Calculations with PET-OMat-S in UPET are made for one candidate after another, to find which of 11 crystals that contain antimony has an estimated Vickers hardness of 5.43 GPa within 0.10 GPa. Earlier calculations give the mean nearest-neighbour distance of each candidate, listed below.

| candidate | mean nearest-neighbour distance (Å) |
|---|---|
| GaIn4Sb2As3 (Cm) | 2.65 |
| AlIn5Sb3As3 (P3m1) | 2.70 |
| Ga4SbAs2P (Cm) | 2.46 |
| InBSb2 (P-4m2) | 2.50 |
| Al8SbAs7 (Pm) | 2.49 |
| Ga2InSbAs2 (I-4m2) | 2.58 |
| Ga4SbAs3 (P6_3mc) | 2.52 |
| Al6GaSb7 (I-4m2) | 2.70 |
| Al2Ga2SbAs3 (Cmm2) | 2.52 |
| Al3SbAsP (C222_1) | 2.47 |
| GaInB6Sb8 (Amm2) | 2.36 |

Previous calculations on crystals that contain antimony show a tendency for the estimated Vickers hardness to be lower when the mean nearest-neighbour distance is larger, and this informs the selection.

Starting with AlIn5Sb3As3, the result is 3.08 GPa.

The value lies below the target. The next candidate has a smaller mean nearest-neighbour distance: Al8SbAs7, at 2.49 Å, which gives 5.80 GPa.

As the value is above the target, Al2Ga2SbAs3 is tried next, having a larger mean nearest-neighbour distance (2.52 Å). It yields 5.48 GPa.

This matches the target of 5.43 GPa within the tolerance, so the search is complete.